Which of 12 crystals of four elements has a volume per atom of 11.568 Å³, to within 0.800 Å³? The volume per atom is obtained candidate by candidate from PET-OMat-S calculations in UPET. The table below lists the candidates together with their known mean atomic mass.

```
candidate           mean atomic mass (u)
ZnSi2GeN4 (I-4)                    31.28
LaEuV2O8 (I-4m2)                   43.40
Pb4Te2SeS (P2/m)                  149.38
RuWCN (P-6m2)                      77.73
Ga2CdSiAs4 (I-42m)                 72.45
ZnCdHgSe3 (Imm2)                  102.55
Na4ScNbN4 (P2/m)                   28.59
K2AgSbBr6 (Fm-3m)                  78.72
GaInAsP (P1)                       72.61
Al2Ga3In5As10 (Pm)                 79.32
K2LiFeH6 (P4/mmm)                  14.70
Sr2CoWS6 (Fm-3m)                   61.04
```

Earlier calculations on crystals of four elements indicate that mean atomic mass and volume per atom mostly rise together: a higher mean atomic mass usually accompanies a larger volume per atom. The candidates are chosen accordingly.

The first candidate is LaEuV2O8, with a volume per atom of 15.213 Å³.

This is too high, so a crystal with a lower mean atomic mass is taken next: ZnSi2GeN4, whose mean atomic mass is 31.28 u. It gives 11.525 Å³.

This crystal thus meets the target of 11.568 Å³ within the tolerance and ends the search after two runs.